The volume per atom of GaP (zinc blende) depends on the biaxial strain in the (001) plane. The aim is a value of 20.749 Å³, within 0.040 Å³. The runs use PBE in CP2K 2026.2. Calculations are available only at -3, -2, -1 and 0 %.

A first calculation at 0 % yields 20.984 Å³.

A result that is too high calls for a change of setting. The change is chosen because stretching a crystal usually gives it more volume. −2 % is taken next. It yields 20.489 Å³.

By a straight line through the last two results, the target lies at about −0.9 %. Of the available settings, −1 % is nearest. It yields 20.739 Å³.

The target of 20.749 Å³ is reached within the tolerance. The search ends after three runs.